At what biaxial strain in the (001) plane does the strain normal to the plane of Bi2SeO2 (I4/mmm) reach 1.23 %, to within 0.10 %? We answer this with calculations using PBEsol in SIESTA. It should be borne in mind that the computations are limited to -1.6, -0.8, +0.8 and +1.6 %.

The opening run is made at +1.6 %, and it returns −1.25 %. It is known that a crystal that is stretched in a plane usually gets thinner across it. With the present result too low, that points us towards +0.8 %, and the calculation there gives −0.63 %. The straight line through the last pair of points crosses the target at about −1.60 %, so the next run is at −1.6 %, the nearest setting. It yields 1.23 %. We are within the tolerance, so the search is complete.